To find the share of In replaced by Al at which the mean nearest-neighbour distance of In6As5P (Pm) is 2.4573 Å, within 0.0070 Å, I ran a series of calculations with r2SCAN in VASP. The settings open to us are 0, 16.7, 66.7, 83.3 and 100 %, and no other values can be run.

To begin with I tried 83.3 %, which gave 2.4434 Å.

The value was too low. A single run says nothing about the direction, so the second run went to 66.7 %, where the result was 2.4602 Å.

Since this lies within the tolerance, the search was complete after two runs.

An interpolation between the runs puts exactly 2.4573 Å at around 69.6 %.